I wanted to know at which biaxial strain in the (110) plane the volume per atom of NbAs (I4_1md) would come to 16.58 Å³, within 0.05 Å³. This was worked out with LDA calculations in the unnamed plane-wave code. For this question, the available settings were -2, -1, 0, +1 and +2 %, and each run used one of these values.

At 0 %, the first calculation gave 16.84 Å³. At this point the value was too high. From physics, stretching a crystal usually gives it more volume. Following this, -1 % was run next and gave 16.57 Å³. This was within the tolerance of the target, so the search ended. From an interpolation between the runs, exactly 16.58 Å³ would be reached at about -0.96 %.